### Tuning the film height of Bi2S3 (single layer) by biaxial strain in its plane

For Bi2S3 (single layer), the biaxial strain in its plane that gives a film height of 6.366 Å, within 0.010 Å, is sought with PBE calculations in Quantum ESPRESSO 7.5. Available settings for runs: 0, +1.2, +2.4 and +3.6 %, and none in between.

Run one: 0 %, with 6.639 Å. The first run used the extreme setting and gave a value that is too high, so only settings on one side remain. The next is +1.2 %, which gives 6.545 Å. On a straight line through the last two points, the target lies at about +3.5 %. A run at the nearest setting, +3.6 %, gives 6.366 Å. That is close enough to 6.366 Å, within tolerance, so no further run is made.